We look among 8 crystals of space group P-3m1 for one with a formation energy of -2.51 eV/atom, within 0.07 eV/atom. The formation energy is calculated with r2SCAN+D3(BJ) in the unnamed code, one candidate after another.

The known values of the mean atomic mass for all candidates are collected in the table below.

\begin{tabular}{lr}
\hline
candidate & mean atomic mass (u) \\
\hline
V2Pd3S8 & 52.1 \\
Nb3SnS8 & 54.5 \\
Pt2TeS3 & 102.3 \\
ScInCu2O4 & 43.9 \\
ScGaAu2S4 & 79.6 \\
ScGaAu2O4 & 71.6 \\
Ca2SF2 & 30.0 \\
ScGaAu2Se4 & 103.1 \\
\hline
\end{tabular}

We know from earlier results that, within crystals of space group P-3m1, a higher mean atomic mass usually comes with a higher formation energy, and we let this guide the choice. Our first calculation is for ScGaAu2Se4, and the result is -0.75 eV/atom. This is too high, so the next candidate should have a lower mean atomic mass. We take Nb3SnS8, with a mean atomic mass of 54.5 u, and obtain -1.02 eV/atom. We are above the target, so a crystal with a lower mean atomic mass comes next. For Ca2SF2, with 30.0 u, the value is -3.56 eV/atom. The linear estimate from the last two results is a mean atomic mass of about 40.1 u. Among the remaining crystals, ScInCu2O4, with 43.9 u, is nearest, and its value is -1.96 eV/atom. At this point the search has come up empty. Read through the rule that steered the search, the results so far suggest that the crystal we want should have a mean atomic mass between 30.0 u and 43.9 u. None of the candidates we have not yet tried has a value in that window. Of all the crystals computed, ScInCu2O4 came closest, at -1.96 eV/atom.